### Comparing crystals that contain gallium against a target minimum direct gap

Calculations with PBE0@PBE, run in GPAW 26.7.0, are made one candidate at a time to find which of 12 crystals that contain gallium reaches a minimum direct gap of 2.20 eV, within 0.20 eV. These calculations start from structures that had already been relaxed with PBE. The table below lists the mean atomic mass of each candidate, which is already known.

```
candidate	structure	mean atomic mass (u)
Al2Ga2InAs5	Cm	68
Al2GaInP4	P-4m2	45
Al3GaO6	R-3	25
YAl4GaN6	Cm	29
BaLiGaF6	P312	36
AlGaIn2N4	Cm	48
Al2GaInN4	P-4m2	37
Al5GaSb2As4	P1	62
Al3Ga5O12	P1	31
AlGa5As6	R3	69
AlGaO3	R32	29
YGaO3	P6_3/mmc	41
```

Within crystals that contain gallium, those with a higher mean atomic mass have mostly shown a smaller minimum direct gap in earlier results, and this guides the search.

The first candidate is Al3Ga5O12, and its minimum direct gap comes out as 5.42 eV.

The result lies above the target. The next candidate therefore has a higher mean atomic mass: AlGaIn2N4, at 48 u, which gives 2.34 eV.

This crystal is the one that was looked for, and the search ends here.